# What biaxial strain in the (001) plane gives Mg2GeO4 (I-42d) the minimum direct gap we are after

We set out to find which biaxial strain in the (001) plane gives Mg2GeO4 (I-42d) a minimum direct gap of 3.942 eV, within 0.007 eV, by calculating with SCAN in VASP 6.6.1. The crystal structures had already been relaxed with HSE06 before these calculations were made. The choice is limited, as the calculations can be carried out only at -3, -1.5, 0, +1.5 and +3 %.

Starting at -3 %, we obtain 3.973 eV.
The search began at an extreme setting, and the result came out too high. That leaves settings on one side only. Trying -1.5 % next gives 3.970 eV.
We are heading the right way but have not gone far enough, so +1.5 % comes next. It gives 3.890 eV.
If the last two results are joined by a straight line, the target lies at about -0.4 %. The nearest setting available, 0 %, gives 3.947 eV.
That lies within the tolerance, and no further runs are needed.